### Selection among crystals that contain lithium by minimum optical phonon frequency

The task is to find, among 9 crystals that contain lithium, one with a minimum optical phonon frequency within 8 cm⁻¹ of 62 cm⁻¹. Each candidate requires a separate r2SCAN calculation in GPAW 26.7.0.

The mean atomic mass of each candidate, known beforehand, is given in the table.

<table>
<tr><th>candidate</th><th>structure</th><th>mean atomic mass (u)</th></tr>
<tr><td>Cs2LiYCl6</td><td>Fm-3m</td><td>57</td></tr>
<tr><td>NaLi2Pb</td><td>Heusler</td><td>61</td></tr>
<tr><td>Li2Te</td><td>antifluorite</td><td>47</td></tr>
<tr><td>LiIn2Pd</td><td>Heusler</td><td>86</td></tr>
<tr><td>Li2Se</td><td>antifluorite</td><td>31</td></tr>
<tr><td>LiInSe2</td><td>P-4m2</td><td>70</td></tr>
<tr><td>LiPdSn2</td><td>Heusler</td><td>88</td></tr>
<tr><td>Li3Sb</td><td>Fm-3m</td><td>36</td></tr>
<tr><td>LiBiSe2</td><td>P4mm</td><td>93</td></tr>
</table>

The choice is guided by earlier results for crystals that contain lithium, in which a higher mean atomic mass was mostly accompanied by a lower minimum optical phonon frequency.

1. The first candidate is Li2Te, with a minimum optical phonon frequency of 252 cm⁻¹.
2. The result exceeds the target. The next candidate has a higher mean atomic mass: LiBiSe2 (93 u), giving 45 cm⁻¹.
3. A linear estimate gives about 89 u for the mean atomic mass required. Among the candidates not yet calculated, LiPdSn2 is closest at 88 u. Its result is 70 cm⁻¹.

This crystal is the one sought, and the search ends after three runs.